## Finding the biaxial strain in the (0001) plane that gives AlGa2As3 (P3m1) a chosen volume per atom

Calculations with PET-OMat-S in UPET 0.3.1 locate the biaxial strain in the (0001) plane at which the volume per atom of AlGa2As3 (P3m1) comes to 22.88 Å³, accepting a deviation of 0.04 Å³. We compute this quantity only at -2.25, -1.5, -0.75 and 0 %.

At 0 %, the calculation yields 23.72 Å³. With the current value too high, we turn to −0.75 %, because stretching a crystal usually gives it more volume. This run yields 23.45 Å³.

Drawing a straight line through the two latest results places the target at about −2.33 %. At the nearest setting, −2.25 %, we find 22.90 Å³. The result meets the tolerance, and no further runs are needed.